This search varies the strain along [010] under uniaxial stress for Ca3GeS (Imma). The target is a minimum direct gap of 0.859 eV, give or take 0.008 eV. The calculations use r2SCAN in the unnamed code. The runs are limited to -4.5, -3, -1.5 and 0 %.

At −3 %, the first run yields 0.841 eV. This lies below the target. A second run at −4.5 % should show which way to go. It yields 0.797 eV. The result moved away from the target. Reversing the direction, we run at −1.5 % and get 0.879 eV. No setting meets the target. The results for the neighbours −3 % and −1.5 % bracket 0.859 eV, but both miss the tolerance. The nearest is −3 %, at 0.841 eV. Linear interpolation puts the target near −2.3 %.